For CoNiSi4 (R-3m), the biaxial strain in the (0001) plane is sought at which the in-plane stress equals 4.04 GPa to within 0.80 GPa. The runs are done with LDA in CP2K 2026.2. Runs are available only at -2, -1, +1 and +2 %.

Starting at +2 % gives a value of 7.17 GPa. It is known that more stretching needs more tensile stress. The value so far being too high, -1 % was chosen next and gave -4.14 GPa. A linear estimate points to roughly +1.2 %, so the next run is at the nearest setting, +1 %. It gives 3.74 GPa. The target of 4.04 GPa is met within the tolerance, and the search is complete.

The runs described above are collected below in chronological order.

| strain (%) | in-plane stress (GPa) |
|---|---|
| 2 | 7.17 |
| -1 | -4.14 |
| 1 | 3.74 |